Among 15 crystals of space group Cm, we look for a maximum zone-centre phonon frequency without LO shift of 525.1 cm⁻¹, with a tolerance of 30.0 cm⁻¹. The maximum zone-centre phonon frequency without LO shift is calculated with PET-OMAD-S in UPET 0.3.1, one crystal after another.

Here are the mean nearest-neighbour distances of the candidates, from calculations done before.

| candidate | mean nearest-neighbour distance (Å) |
|---|---|
| In3SbTe5Se | 2.86 |
| GaIn4BAs6 | 2.43 |
| In8AsP7 | 2.40 |
| Sc3AlBN5 | 1.87 |
| Al2GaIn2P5 | 2.40 |
| HfSiC2 | 1.96 |
| Cd2Hg6SeS7 | 2.54 |
| Sc5InN6 | 2.13 |
| SiSnPb | 2.55 |
| Zn5Te3Se2 | 2.50 |
| Mg2Hg2Te3Se | 2.71 |
| Sn5Sb | 3.02 |
| Ca2Ge2Te3Se3 | 2.74 |
| AlGaIn4N6 | 2.03 |
| Zr2HfMoC4 | 2.25 |

For crystals of space group Cm, earlier results suggest that as the mean nearest-neighbour distance rises, the maximum zone-centre phonon frequency without LO shift tends to fall. That helps in choosing which candidate to try. The first candidate is Sc5InN6, and its maximum zone-centre phonon frequency without LO shift comes out as 644.0 cm⁻¹. This is too high, so we go to a crystal with a larger mean nearest-neighbour distance: Zr2HfMoC4, whose mean nearest-neighbour distance is 2.25 Å. It gives 680.1 cm⁻¹. With Zr2HfMoC4, we moved away from the target, which the rule of thumb did not predict. The mean nearest-neighbour distance alone does not decide the outcome. The search continues. Since the value is too high, we move to GaIn4BAs6, which has a larger mean nearest-neighbour distance (2.43 Å). The result is 524.5 cm⁻¹. The search ends here, since this crystal is the one sought.